# Matching a set mean nearest-neighbour distance within crystals that contain indium

Target: a mean nearest-neighbour distance of 2.0729 Å, give or take 0.0400 Å. Candidates: 12 crystals that contain indium. Method: SevenNet-l3i5 in SevenNet 0.13.0, one crystal per run. Known beforehand, the mean atomic mass of the candidates:

| candidate | structure | mean atomic mass (u) |
|---|---|---|
| Ca2In2O5 | C2/c | 43.31 |
| InF3 | R-3c | 42.95 |
| Zr3InN4 | Pm-3m | 55.57 |
| AlInCu3O6 | R3m | 38.95 |
| ZrIn2S2N2 | P-6m2 | 59.00 |
| Ga3InO6 | R3 | 42.00 |
| In2Ni3Cu | P-6m2 | 78.21 |
| In3As2P | P3m1 | 87.55 |
| In3SbAs2 | I-4m2 | 102.68 |
| MgGa3InCdO8 | R3m | 42.05 |
| InTe | I4/mcm | 121.21 |
| GaInTe2 | P2/m | 109.94 |

Earlier results for crystals that contain indium show that those with a higher mean atomic mass mostly have a larger mean nearest-neighbour distance. That guides the choice here.

In3SbAs2 first. Its mean nearest-neighbour distance is 2.7254 Å. Above target. Next is Zr3InN4, with a lower mean atomic mass of 55.57 u. Result: 2.3245 Å. Too high. So next a crystal with a lower mean atomic mass: AlInCu3O6, whose mean atomic mass is 38.95 u. It gives 1.9557 Å. Join the last two results with a straight line and the target falls at a mean atomic mass near 44.23 u. We take Ca2In2O5, with 43.31 u, and get 2.1708 Å. The result is above the target, so we move to a lower mean atomic mass. Ga3InO6 has 42.00 u and gives 1.9754 Å. Since that is too low, we pick a crystal with a higher mean atomic mass, namely InF3 at 42.95 u. It gives 2.1051 Å. That fits, so the search stops with this crystal after six runs.